Sr2MoO4 (I4/mmm): reaching a target density by varying the pressure

For Sr2MoO4 (I4/mmm), the task is to find the pressure at which the density comes to 5.83 g/cm³, give or take 0.01 g/cm³. The runs were done with PBEsol in VASP. Since the calculations can only be done at 0, 2, 4 and 6 GPa, the question really comes down to which of these settings gets closest.

Starting at 4 GPa, the value is 5.91 g/cm³. The current result is too high, and pressure raises the density. Putting those two together, the next setting to try was 0 GPa. It gave 5.76 g/cm³.

From the last two runs, a linear estimate gives about 1.9 GPa. Taking the nearest available setting, 2 GPa, the result is 5.83 g/cm³. That is close enough: 2 GPa gives 5.83 g/cm³, and the target of 5.83 g/cm³ is met after three runs.